The bulk modulus of crystals of three elements: a screening study

Which of 13 crystals of three elements has a bulk modulus of 50.4 GPa, within 4.0 GPa? The bulk modulus is calculated with PBEsol in GPAW, one candidate at a time.

For each candidate, the volume per atom from previous calculations is given in the table below.

| candidate | structure | volume per atom (Å³) |
|---|---|---|
| MgZnO2 | R3m | 11.9 |
| RbMgF3 | cubic perovskite | 13.4 |
| Si7SnC8 | F-43m | 11.0 |
| BaHfTe3 | Pnma | 33.0 |
| AgAuS | Cmcm | 20.0 |
| TiAl5Co | P4/mmm | 15.0 |
| Hg3TeS2 | I-4m2 | 28.4 |
| Ga2AsP | P-4m2 | 21.8 |
| CuAgSn | I4/mmm | 17.8 |
| BaSrPb4 | P2_1/m | 35.1 |
| CsZnBr3 | P6_3/mmc | 30.8 |
| Sn3PbSe4 | Pm-3m | 26.6 |
| Hg2TeSe | P3m1 | 31.8 |

The choice of candidates follows a trend seen in earlier results for crystals of three elements, where a larger volume per atom mostly goes with a lower bulk modulus.

1. The calculation for Hg2TeSe, chosen first, gives a bulk modulus of 45.7 GPa.
2. The result is too low. The next candidate, CsZnBr3, has a smaller volume per atom (30.8 Å³) and gives 15.6 GPa.
3. The result for CsZnBr3 moved away from the target, contrary to the working rule, so the volume per atom does not determine the outcome alone. The search continues. With the result too low, the search turns to a smaller volume per atom. Ga2AsP, with 21.8 Å³, gives 78.6 GPa.
4. A linear estimate based on the last two results points to a volume per atom of about 25.8 Å³, and Sn3PbSe4, the nearest remaining candidate at 26.6 Å³, yields 57.8 GPa.
5. From a straight line through the last two results, the target corresponds to a volume per atom of about 28.3 Å³. The nearest candidate left is Hg3TeS2, with 28.4 Å³. It gives 52.6 GPa.

This matches the target within the tolerance, so this crystal is the one sought.